Steering the lattice parameter c of MgSn3O4 (P2_1/m) with the share of Sn replaced by Ge

The lattice parameter c of MgSn3O4 (P2_1/m) should come to 13.03 Å, within 0.08 Å. The question is which share of Sn replaced by Ge achieves this, and WC calculations in SIESTA settle it. Runs were possible at a fixed set of values, namely 0, 16.7, 50, 83.3 and 100 %.

The first run, at 50 %, gives 13.59 Å. The result lies above the target. A second run, at 83.3 %, is needed to find the direction. It yields 13.03 Å. The value falls within the tolerance. With two runs, the search is complete.